### Which share of Ti replaced by Nb gives the wanted lattice parameter a for TiAl3 (Cu3Au type)

This search looks for the share of Ti replaced by Nb that gives TiAl3 (Cu3Au type) a lattice parameter a of 3.9927 Å. The tolerance is 0.0020 Å. Each run uses MACE-MPA-0 in MACE 0.3.16. Settings are fixed in advance. They are 0, 25, 50, 75 and 100 %, and runs are possible at these only.

The opening run uses 50 %. It yields 3.9731 Å. That is too low. The direction is not yet known. A second run goes at 100 %. It gives 3.9922 Å. This lies within the tolerance. The search took two runs.